### A target change in volume per atom among cadmium-doped crystals

Which of 11 cadmium-doped crystals has a change in volume per atom of 1.497 %, within 0.100 %? To find out, I calculated the change in volume per atom with r2SCAN in the unnamed code for one candidate after another. For reference, this table shows the distance to the site's neighbours of each candidate from earlier calculations.

```
candidate  crystal structure                      defect  mean distance to neighbours (Å)
AgGaS2                 I-42d  Cd-doped, cell of 32 atoms                             2.51
Zn2Al7                 P-31m  Cd-doped, cell of 27 atoms                             2.87
PbTiO3                  P4mm  Cd-doped, cell of 40 atoms                             2.21
CaF2                fluorite  Cd-doped, cell of 48 atoms                             2.35
ZnGeP2                 I-42d  Cd-doped, cell of 40 atoms                             2.51
KZnF3       cubic perovskite  Cd-doped, cell of 40 atoms                             2.17
Sc2AlInO6                 R3  Cd-doped, cell of 40 atoms                             2.22
SiO2                  P3_221  Cd-doped, cell of 54 atoms                             2.06
Ag6Au7                  R-3m  Cd-doped, cell of 52 atoms                             3.24
ZnCu2GeS4              I-42m  Cd-doped, cell of 40 atoms                             2.52
Zn3Al2Se6                 R3  Cd-doped, cell of 44 atoms                             2.63
```

Earlier results show that, among cadmium-doped crystals, a larger distance to the site's neighbours mostly goes with a smaller change in volume per atom. This guided which candidate I tried next. I calculated Cd-doped ZnCu2GeS4 first. The result was 1.359 %. Too low. I picked Cd-doped AgGaS2 next, with a smaller distance to the site's neighbours of 2.51 Å, and obtained 1.525 %. This crystal is the one I was looking for, so the search ends here.